The question is which of 12 crystals of two elements has a minimum direct gap of 5.00 eV, within 0.20 eV. The minimum direct gap is calculated with PBE0 in VASP, one candidate at a time. For the structures themselves, a prior relaxation with r2SCAN was used.

Each candidate's mean atomic mass is already available and listed here.

```
candidate	structure	mean atomic mass (u)
TiO2	C2/m	26.6
Ga2Te3	Imm2	104.4
ZrO2	C2/m	41.1
YN	rock salt	51.5
AlP	zinc blende	29.0
Nb2S5	C2/c	49.4
InN	wurtzite	64.4
Sc2O3	Pbcn	27.6
GaP	zinc blende	50.3
TiC	zinc blende	29.9
SiC	P6_3mc	20.0
ZrO2	P2_1/c	41.1
```

Among crystals of two elements, a higher mean atomic mass mostly goes with a smaller minimum direct gap, at least in earlier results. That is a useful guide here.

A first run on TiO2 yields 5.21 eV. To bring the value down, AlP is next, as its mean atomic mass is higher (29.0 u). The result is 4.83 eV. This crystal matches 5.00 eV within tolerance, which ends the search.